Calculations with PBEsol in the unnamed plane-wave code were used to find the biaxial strain in the (110) plane giving GaMo4Se8 (F-43m) a volume per atom of 19.438 Å³, within 0.050 Å³. The set of settings was fixed in advance at -2.4, -1.2, 0, +1.2 and +2.4 %, so runs could be made at these values only.

The search began at 0 %, which gave 19.927 Å³. The result up to this point was too high, and stretching a crystal usually gives it more volume. The search therefore went on with -1.2 %, which gave 19.716 Å³. From the last two runs, a linear estimate pointed to about -2.8 %. At -2.4 %, the nearest setting available, the result was 19.425 Å³. The result fell within the tolerance, and no further runs were needed.